I searched 9 carbon-doped crystals that contain nitrogen for a maximum gap near the Fermi level of 0.9 eV within 0.1 eV. The maximum gap near the Fermi level of each candidate was computed individually with PBE in Quantum ESPRESSO 7.5.

Earlier calculations give the distance to the site's neighbours for every candidate, as shown below.

| candidate | crystal structure | defect | mean distance to neighbours (Å) |
|---|---|---|---|
| Si3N4 | P6_3/m | C-doped, cell of 42 atoms | 1.82 |
| Sc3In2N5 | C2/m | C-doped, cell of 30 atoms | 2.32 |
| Zr3Ge3N8 | R3 | C-doped, cell of 28 atoms | 2.05 |
| Si2N2O | Cmc2_1 | C-doped, cell of 30 atoms | 1.82 |
| Si5Ge7N16 | P1 | C-doped, cell of 28 atoms | 1.88 |
| ScInN2 | P3m1 | C-doped, +3.6% biaxial strain in the (0001) plane, cell of 36 atoms | 2.21 |
| Mg2SiGeN4 | Pc | C-doped, cell of 32 atoms | 2.06 |
| Ga3AlN4 | P3m1 | C-doped, cell of 32 atoms | 1.98 |
| Al4P3N | P-43m | C-doped, cell of 32 atoms | 1.99 |

The choice was guided by earlier results for carbon-doped crystals that contain nitrogen, in which a larger distance to the site's neighbours mostly came with a smaller maximum gap near the Fermi level. A first calculation for C-doped Ga3AlN4 gave 1.8 eV. To bring the value down, I chose C-doped Mg2SiGeN4, whose distance to the site's neighbours is larger at 2.06 Å. Its result was 2.3 eV. Contrary to the rule, C-doped Mg2SiGeN4 took the value further from the target, which shows that the distance to the site's neighbours alone does not decide. To bring the value down, I chose C-doped Sc3In2N5, whose distance to the site's neighbours is larger at 2.32 Å. Its result was 0.9 eV. With this result inside the tolerance, this crystal is the one sought, found after three runs.